Finding the share of O replaced by S that gives BaO (rock salt) a target mean nearest-neighbour distance

The question here is at which share of O replaced by S the mean nearest-neighbour distance of BaO (rock salt) reaches 3.16 Å, within 0.02 Å, and we answer it with PBEsol calculations in Quantum ESPRESSO 7.5. Because runs can only be done at 0, 25, 50, 75 and 100 %, the question has to be settled at one of these settings.

The search begins at 50 %, where the value is 3.00 Å. The value is too low, and one run cannot show which direction helps, so we add a run at 0 %, giving 2.76 Å. The linear estimate from the last two runs is about 83 %. The closest setting we can use is 75 %, which yields 3.10 Å. That moved in the right direction without reaching the target, so we continue to 100 % and get 3.17 Å. The result is within the tolerance, which completes the search after four runs.